Using SevenNet-0 in SevenNet 0.13.0, I calculate the elastic constant C11 of one candidate at a time until one of 9 crystals that contain indium reaches 90 GPa, within 10 GPa.

The following table lists the formation energy for every candidate, as known from earlier calculations.

| candidate | formation energy (eV/atom) |
|---|---|
| InCuSe2 (P6_3/mmc) | -0.257 |
| InNi2AuBi (P3m1) | -0.044 |
| Sc2Al3In2N7 (R3m) | -0.903 |
| AlInO3 (R32) | -2.226 |
| Sc2InBiN4 (P4/mmm) | -0.583 |
| ScGa2InO6 (R3) | -2.189 |
| GaInBi2O6 (P-6m2) | -1.443 |
| AlInCu2O4 (P-3m1) | -1.542 |
| In2CuAg (P3m1) | 0.110 |

Among crystals that contain indium, a higher formation energy mostly goes with a lower elastic constant C11, as earlier results show. This tells me which candidate to try.

First I calculate Sc2InBiN4, which gives 301 GPa. Too high, so the next candidate should have a higher formation energy. I pick In2CuAg, with 0.110 eV/atom, which gives 52 GPa. If I draw a straight line through the last two results, the target falls at a formation energy of about 0.004 eV/atom. The closest remaining candidate is InNi2AuBi, at -0.044 eV/atom, and it yields 133 GPa. If the results so far and the search rule are right, the wanted crystal has a formation energy between -0.044 eV/atom and 0.110 eV/atom. I find no untried candidate in that range, so I end the search here. The closest I got was In2CuAg, at 52 GPa, against a target of 90 GPa.